Runs at different values of the strain along [0001] under uniaxial stress were performed with r2SCAN in VASP in order to bring the transverse strain of SiO2 (P6_222) to 0.29 %, within 0.07 %. Only the settings -1.6, -0.8, +0.8 and +1.6 % could be sampled in the runs.

The first calculation, at +1.6 %, gives -0.66 %.

The last value was found to be too low. This points to the side of +0.8 %, because a crystal that is stretched in one direction usually shrinks across it, and a value of -0.33 % was obtained with that setting.

The straight line through the two latest values crosses the target at roughly -0.70 %. Accordingly, -0.8 % is chosen as the nearest available setting, and 0.33 % is obtained.

This result meets the target within the tolerance. The search was accordingly concluded, three runs having been made in all.